## Finding the pressure that gives W2SeS3 (P3m1) a target density

We search for the pressure at which the density of W2SeS3 (P3m1) reaches 8.566 g/cm³ within 0.030 g/cm³, computing each run with PBE+D3(BJ) in VASP. Runs are possible only at 0, 1.5, 3 and 4.5 GPa, and the search therefore stays within this set.

The first run, at 0 GPa, gives 8.352 g/cm³. So far the value is too low. We know that pressure raises the density. The next run therefore uses 3 GPa and returns 8.745 g/cm³.

From a linear estimate through the last two points, the target lies at about 1.6 GPa. At the nearest setting, 1.5 GPa, we find 8.567 g/cm³. This is close enough to the target of 8.566 g/cm³, and the protocol ends after three runs.